**Tuning the formation energy of BaSrHf2O6 (Cmcm) by share of Hf replaced by Zr**

The question is at which share of Hf replaced by Zr the formation energy of BaSrHf2O6 (Cmcm) reaches -3.623 eV/atom, within 0.008 eV/atom. We answer it with MACE-MPA-0+D3(BJ) calculations in MACE 0.3.16. Keep in mind that the calculations are available at 0, 25, 50, 75 and 100 % and at no other settings.

A first calculation at 25 % returns -3.584 eV/atom. The value is above the target. With only one point we cannot tell the direction, so we try 50 %, which gives -3.544 eV/atom.

A straight line through the last two runs reaches the target at about 1 %. The nearest available setting is 0 %, which gives -3.624 eV/atom. That result is close enough to the target, and the search ends.